Target: a volume per atom of 30.68 Å³ ± 0.50 Å³, sought among 9 crystals that contain zinc. Each candidate is a separate PBEsol calculation in GPAW 26.7.0. Each candidate's mean atomic mass, known in advance, is as follows.

| candidate | mean atomic mass (u) |
|---|---|
| CaMg2ZnCd2O6 (Cm) | 39.6 |
| Zn4GeBr4 (P-43m) | 72.6 |
| MgZnCd2Se4 (Cm) | 78.8 |
| TaMn3Zn4 (Cmmm) | 75.9 |
| ZnAg (CsCl type) | 86.6 |
| ZnCdGe4O10 (Amm2) | 39.3 |
| ZnCu2PbS4 (I-4) | 66.0 |
| Mg2ZnHgTe3Se (Pm) | 97.0 |
| TiZn3 (Cu3Au type) | 61.0 |

Earlier work on crystals that contain zinc suggests that their mean atomic masses and volumes per atom mostly rise together, a higher mean atomic mass going with a larger volume per atom. That guided the selection here.

Starting with Zn4GeBr4, the calculated volume per atom is 26.36 Å³. To bring the value up, a candidate with a higher mean atomic mass is needed. ZnAg, whose mean atomic mass is 86.6 u, gives 15.11 Å³. Contrary to the rule of thumb, ZnAg ended up further from the target. Evidently mean atomic mass is not all that counts. The search goes on. As the result falls short of the target, the next candidate has a higher mean atomic mass. Mg2ZnHgTe3Se (97.0 u) yields 30.51 Å³. As this is close enough to the target of 30.68 Å³, no further crystals were examined.